At which thickness of a film with (0001) faces does the minimum direct gap of SiO2 (P3_221) come to 3.59 eV, within a tolerance of 0.01 eV? Calculations with PBE, carried out in GPAW, are used to answer this. Runs were possible at 5.5, 7.4, 9.2 and 11 Å only, and the discussion below is confined to these settings.

The search begins at 9.2 Å, where the result is 3.69 eV. Because the value is too high and one run does not show which way to move, a second setting, 11 Å, is tried. The result there is 3.74 eV. The previous step took the value further from the target. Reversing direction, a run at 7.4 Å yields 3.59 eV. The result agrees with the target of 3.59 eV to within the tolerance, so no further runs are required.